This part of the data set asks at which share of La replaced by Zr the lattice parameter b of LaSi (Cmcm) reaches 13.26 Å, within 0.03 Å. The answer comes from calculations with PET-OMAD-S in UPET 0.3.1. Calculations exist at 0, 6.25, 12.5 and 25 %. Settings in between were not run.

The first setting tried is 25 %, and the result is 13.46 Å.

The first run used a setting at one end of the available range, and its value came out too high. Only settings on one side of it remain, so the next run uses 12.5 %. It gives 13.26 Å. This is within the tolerance, and the search ends after two runs.